Our task is to find the shear strain between [1-100] and [11-20] at which Al5Cu2Ag5 (P3m1) has a mean nearest-neighbour distance of 2.730 Å, within 0.001 Å. Calculations with rev-vdW-DF2, run in VASP, will answer it. We can carry out runs at 0, +1.5, +3 and +4.5 % and at no other settings.

The search opens with a run at +3 %, which gives 2.721 Å.

We are below the target, and one run cannot show the way. A second run, at +4.5 %, gives 2.715 Å.

That step moved us away from the target. We therefore try 0 %, on the other side, and obtain 2.737 Å.

A straight line through the last two runs reaches the target at about +1.4 %. The nearest setting available is +1.5 %, which gives 2.730 Å.

This is within the tolerance, and the search ends here after four runs.